Among 9 crystals that contain aluminium, a crystal with a density of states near the Fermi level of 0.40 states/eV per atom, within 0.03 states/eV per atom, was sought. Candidates were calculated one after another using PW91 in GPAW 26.7.0. The crystal structures had been relaxed with LDA before these calculations.

Each candidate is listed below with its mean atomic mass, which was known before the search.

| candidate | mean atomic mass (u) |
|---|---|
| AlInO3 (cubic perovskite) | 38 |
| Al4Ni2AgRu (P4/mmm) | 54 |
| Hf2Al3Au (R-3m) | 106 |
| Nb3AlNiMo3 (Pmm2) | 82 |
| Mn2Al2GePb (P4mm) | 74 |
| Al4CuAg (I422) | 47 |
| Nb3AlRhMo3 (Pmm2) | 87 |
| Nb3AlPtMo3 (Pmm2) | 99 |
| Mn2Al2SnPb (P4mm) | 82 |

Among crystals that contain aluminium, a higher mean atomic mass had mostly gone with a higher density of states near the Fermi level in earlier results, and the choice was guided by this.

1. Mn2Al2GePb was calculated first and gave 0.59 states/eV per atom.
2. The value was too high. The search moved to a lower mean atomic mass with Al4Ni2AgRu (54 u), which gave 0.47 states/eV per atom.
3. A straight line through the last two results gave about 42 u for the mean atomic mass at the target. The candidate left closest to this was AlInO3, at 38 u, and it gave 0.22 states/eV per atom.
4. A straight line through the last two results put the target at a mean atomic mass of about 50 u. Of the remaining candidates, Al4CuAg came nearest, with 47 u, and it gave 0.35 states/eV per atom.

Outcome of the search: no match. Following the results and the rule used to choose candidates, the mean atomic mass of the wanted crystal was expected to lie between 47 u and 54 u. No untried candidate was in that window. The closest value, 0.35 states/eV per atom, came from Al4CuAg.